### Screening of crystals that contain boron for a specified density

Which of 10 crystals that contain boron comes to a density of 4.0 g/cm³, within 0.1 g/cm³, was determined through successive LDA calculations in VASP, one candidate per run. The table below gives the known mean atomic mass of every candidate.

| candidate | structure | mean atomic mass (u) |
|---|---|---|
| FeCo2NiB4 | Pm | 34.46 |
| Sc2BN3 | C2/m | 23.79 |
| VB | rock salt | 30.88 |
| BP | zinc blende | 20.89 |
| LaSc3B | Pm-3m | 56.92 |
| AlB3As4 | P-43m | 44.89 |
| AlBN2 | P-4m2 | 16.45 |
| InBN2 | P-4m2 | 38.41 |
| B2CS | I-42d | 16.42 |
| LiBSe2 | P3m1 | 43.92 |

In earlier results for crystals that contain boron, the mean atomic mass and the density mostly rise together, and this relation guided which candidate came next.

1. Starting with VB, the calculation gives a density of 5.5 g/cm³.
2. Since the value exceeds the target, the next candidate is B2CS, whose mean atomic mass is lower at 16.42 u. Its result is 3.2 g/cm³.
3. Drawing a straight line through the last two points suggests a mean atomic mass of roughly 21.45 u, and BP, at 20.89 u, is the closest candidate left. Its value is 3.0 g/cm³.
4. The value for BP departs from the expected trend, and the mean atomic mass is therefore not all that counts. Since the value falls short of the target, the next candidate is Sc2BN3, whose mean atomic mass is higher at 23.79 u. Its result is 4.0 g/cm³.

Its result meets the target of 4.0 g/cm³ within the tolerance, which identifies it as the crystal sought.